## Setting the volume per atom of BeS (zinc blende) by biaxial strain in the plane normal to [111]

Target: a volume per atom of 13.70 Å³ for BeS (zinc blende), within 0.05 Å³. Setting: biaxial strain in the plane normal to [111]. Method: PBEsol in the unnamed code. Runs can be done only at -2.08, -0.83, 0, +0.42 and +2.5 %, and at no other settings.

At 0 %, the first result is 14.16 Å³. The value so far is too high. Since stretching a crystal usually gives it more volume, the next run uses −2.08 %, which gives 13.69 Å³. This result is within tolerance, and the search is done. By interpolation, the setting for exactly 13.70 Å³ would be about −2.036 %.